The pressure required for GaN (wurtzite) to have an electronic permittivity of 5.574, within a tolerance of 0.010, is found through a series of PBEsol calculations in Quantum ESPRESSO 7.5. Calculations are available only at the settings 0, 4, 8 and 12 GPa.

At 0 GPa, the initial run gives 5.848.
The value from the first run, made at the end of the available range, is too high. The search accordingly moves to the settings that remain on one side, beginning with 4 GPa, which gives 5.739.
The value moved toward the target without reaching it, and the search continues further at 8 GPa, which gives 5.649.
The last two runs, joined by a straight line, point to roughly 11.3 GPa. At 12 GPa, the closest setting that can be used, the result is 5.572.
This value lies within the tolerance of the target, so the search stops here.